**Density as a selection criterion for crystals that contain sulfur**

From a set of 13 crystals that contain sulfur, a crystal with a density of 7.20 g/cm³, allowing a deviation of 0.10 g/cm³, is to be found. Each candidate is calculated individually in the chgnet package at the CHGNet 0.3.0 level. Known values of the mean atomic mass for the candidates are collected in the table below.

```
candidate    structure  mean atomic mass (u)
MgGa2Se2S2          C2                  55.1
GeSnTeS            R3m                  87.8
HgS           wurtzite                 116.3
Mo6SbS8            R-3                  63.6
LiCrS2           P-3m1                  30.8
Cd3Se2S          P-3m1                  87.9
LiGaSeS     I2_12_12_1                  46.9
Ti4FeS8           C2/m                  38.8
Pt8SeS7             P1                 116.5
Cd2SeS           P-4m2                  84.0
NiCuSe2S2         P2/m                  57.4
ZnFeSeS             Cm                  58.1
SiSnSe2S2           C2                  61.5
```

The choice of candidates is guided by earlier results for crystals that contain sulfur, in which a higher mean atomic mass mostly goes with a higher density.

A first calculation is made for Mo6SbS8, yielding 5.58 g/cm³. This result is below the target, so a crystal with a higher mean atomic mass is taken next: Cd2SeS, whose mean atomic mass is 84.0 u. It gives 4.99 g/cm³. Contrary to expectation, Cd2SeS gives a value further from the target. This indicates that the mean atomic mass is not all that counts, and further candidates are considered. A higher mean atomic mass is sought in the next candidate because the last result lies below the target. This leads to HgS, with 116.3 u, which gives 7.16 g/cm³. This is within the tolerance around the target of 7.20 g/cm³, so this crystal is the one sought. The search is ended after three runs.